**Finding the isotropic strain that gives PtGe (Pnma) a chosen pressure**

We look for the isotropic strain at which PtGe (Pnma) has a pressure of 42 GPa, within 3 GPa, using PBE in the unnamed plane-wave code. Runs are possible only at the following settings: -5.77, -1.89, -1.07, -0.96, +0.91 and +4.37 %.

The first run, at +4.37 %, gives -12 GPa. Our value is too low. It is known that compressing the lattice raises the pressure. Following that, we try -1.07 % and obtain 5 GPa.

The step helped but did not go far enough. At -1.89 %, further along, the result is 10 GPa. A straight line through the two latest results hits the target at about -7.14 %. The closest setting is -5.77 %, with a result of 41 GPa. This is within the tolerance, so the search ends here.